Here is the search for a bulk modulus of 144 GPa, within 5 GPa, among 15 crystals that contain thorium. The bulk modulus was calculated for one candidate at a time, with PBEsol in the unnamed code. For each candidate, the mean nearest-neighbour distance is known from earlier work, and I've listed it below.

| candidate | mean nearest-neighbour distance (Å) |
|---|---|
| ThSb2 (P4/nmm) | 3.15 |
| Th2BiN2 (I4/mmm) | 2.59 |
| ThSn2O6 (P-31m) | 2.10 |
| Th2SiGe (Pmc2_1) | 2.88 |
| ThSc3 (Cu3Au type) | 3.29 |
| ThB2C (R-3m) | 1.77 |
| ThAl8Cu4 (I4/mmm) | 2.63 |
| ThAl4C4 (I4/m) | 2.06 |
| Th4SeS3O4 (I4mm) | 2.58 |
| ThSn3 (Cu3Au type) | 3.31 |
| Th3LaZn2 (Fmm2) | 3.01 |
| ThPt2Ge2 (P4/nmm) | 2.63 |
| ThCd3 (P6_3/mmc) | 3.08 |
| ThN (rock salt) | 2.56 |
| ThAsTe (P4/nmm) | 3.08 |

Within crystals that contain thorium, earlier results point to a lower bulk modulus for those with a larger mean nearest-neighbour distance in most cases, so I used that as a guide.

The first candidate was ThSn2O6, with a bulk modulus of 167 GPa.

With the result too high, I turned to ThN, which has a larger mean nearest-neighbour distance (2.56 Å), and obtained 193 GPa.

The result for ThN moved away from the target, against the rule of thumb, so the mean nearest-neighbour distance is clearly not all that counts. Since the result is above the target, I picked Th3LaZn2, whose mean nearest-neighbour distance is larger, at 3.01 Å. It came out at 67 GPa.

That is too low, so the next candidate had a smaller mean nearest-neighbour distance: Th4SeS3O4, at 2.58 Å. It gave 142 GPa.

This crystal fits the target, so no further candidates needed checking.